Target density of SrCaAl2O6 (P4/mmm) and the corresponding pressure

A density of 4.298 g/cm³, within 0.010 g/cm³, was sought for SrCaAl2O6 (P4/mmm) by varying the pressure. All runs were performed with PET-OMat-S in UPET. Runs are restricted to the settings 0, 3, 6 and 9 GPa.

Initially, a value of 4.439 g/cm³ was obtained at 9 GPa. Because pressure raises the density, a value that is too high indicates on which side the next setting should lie. Accordingly, 3 GPa was tried, with a result of 4.292 g/cm³. This result is within the tolerance, so the search was concluded.